To identify which of 13 crystals of four elements has a minimum direct gap of 2.4 eV, within 0.1 eV, candidates are calculated singly with PBEsol in Quantum ESPRESSO.

Previously calculated values of formation energy are as follows.

\begin{tabular}{lrr}
\hline
candidate & structure & formation energy (eV/atom) \\
\hline
ZnCd3Se2S2 & R3m & -0.60 \\
Zr2ZnPbO6 & P4/mmm & -2.21 \\
AlGa2SbP2 & I-4m2 & -0.31 \\
Zn4TeSeS2 & Cm & -0.62 \\
LaTaGe2O6 & C2/m & -2.26 \\
HfAg4Se2S2 & P-42\_1m & -0.47 \\
YNbGe2O8 & I-4 & -2.43 \\
Y2AlIn2N5 & R-3m & -0.87 \\
TaNb2VO10 & Amm2 & -2.58 \\
AlGa2InP4 & P3m1 & -0.37 \\
Hg3PbTe2Se2 & Cm & -0.14 \\
La2AlGaO6 & R-3 & -3.09 \\
Cd2HgSeS2 & I-4m2 & -0.45 \\
\hline
\end{tabular}

As a guide, earlier data on crystals of four elements show that the minimum direct gap is mostly smaller for those whose formation energy is higher.

The first candidate is La2AlGaO6, with a calculated minimum direct gap of 4.4 eV.

Since the value exceeds the target, a crystal with a higher formation energy is chosen next. This is Y2AlIn2N5, at -0.87 eV/atom, which gives 1.6 eV.

The result is too low. The next candidate, Zr2ZnPbO6, has a lower formation energy (-2.21 eV/atom) and gives 0.2 eV.

Contrary to expectation, Zr2ZnPbO6 gave a result further from the target, so the formation energy is not the sole determinant. The search proceeds. With the result too low, the search turns to a lower formation energy. YNbGe2O8, with -2.43 eV/atom, gives 3.0 eV.

A straight line through the last two results puts the target at a formation energy of about -2.38 eV/atom. Of the remaining candidates, LaTaGe2O6 comes nearest (-2.26 eV/atom) and gives 2.4 eV.

This crystal therefore meets the criterion, and the search stops after five runs.